This memo sets out a search for the share of Fe replaced by Mg giving FeO (rock salt) a net spin moment per atom of 1.5 μB within 0.1 μB, using LAK calculations in VASP. Relaxed structures from r2SCAN served as the starting point for these calculations. Only the settings 0, 25, 50 and 75 % are available for calculation.

We began at 50 %, which gives 1.0 μB. Too low, and the direction is not yet known, so a second point was taken at 25 %, giving 1.5 μB. The value falls within tolerance, which concludes the search after two runs.